**AlGaSbAs (R3m): mean nearest-neighbour distance as controlled by biaxial strain in the (0001) plane**

Target: a mean nearest-neighbour distance of 2.530 Å ± 0.001 Å for AlGaSbAs (R3m). The setting varied is biaxial strain in the (0001) plane, and each run is a PBEsol calculation in GPAW. The available settings are limited to 0, +0.8, +1.6 and +2.4 %.

At +2.4 %, the starting point, the result is 2.537 Å.

The value so far is too high. Since stretching a crystal usually moves its atoms apart, the next run used +1.6 %, which gave 2.530 Å. This meets the target within the tolerance, and the search finished after two runs.